A target maximum zone-centre phonon frequency without LO shift among crystals that contain titanium

The workflow calculates the maximum zone-centre phonon frequency without LO shift of 10 crystals that contain titanium, one at a time. It stops when a result lies within 20.0 cm⁻¹ of 764.3 cm⁻¹. The calculations use PBE in SIESTA 5.4.2.

The following table lists the volume per atom of each candidate. These values come from earlier calculations.

```
candidate           volume per atom (Å³)
Ti2ZnSn (Pmmm)                      17.6
BaTi2SnO6 (P4/mmm)                  12.7
TiTl2AgF6 (Fm-3m)                   18.7
TiCdCu2S4 (I-42m)                   20.6
TiSi2 (Fddd)                        14.2
HfTiN2 (P4/mmm)                     10.8
Ca2TiSnO6 (I4/m)                    12.3
TiAu2 (I4/mmm)                      17.3
SrTi2PbO6 (Fm-3m)                   12.4
BaTiO3 (P4mm)                       13.4
```

Earlier results for crystals that contain titanium show that those with a larger volume per atom mostly have a lower maximum zone-centre phonon frequency without LO shift. This guides the choice of candidates.

Candidate one is TiSi2. It yields 431.3 cm⁻¹.

This result is too low. The next candidate therefore has a smaller volume per atom. It is Ca2TiSnO6, with a volume per atom of 12.3 Å³. Its result is 771.1 cm⁻¹.

Its result matches the target of 764.3 cm⁻¹ within the tolerance. This crystal is the one sought.